## Finding a target Fermi velocity for Mg (hcp) by varying the pressure

Here we search for the pressure that gives Mg (hcp) a Fermi velocity of 9.79 ×10⁵ m/s, with a tolerance of 0.01 ×10⁵ m/s, by running revTPSS calculations in VASP. Runs are available at 0, 1.5, 3 and 6 GPa and at no other settings.

Starting at 0 GPa, the calculation returns 9.85 ×10⁵ m/s. The value from the first run, made at the end of the range, is too high. The remaining settings all lie on one side, so 1.5 GPa comes next. It yields 9.82 ×10⁵ m/s. A linear estimate from the last two runs points to about 3.0 GPa. The nearest setting available is 3 GPa, and there the result is 9.79 ×10⁵ m/s. That is within the tolerance, and no further runs are needed.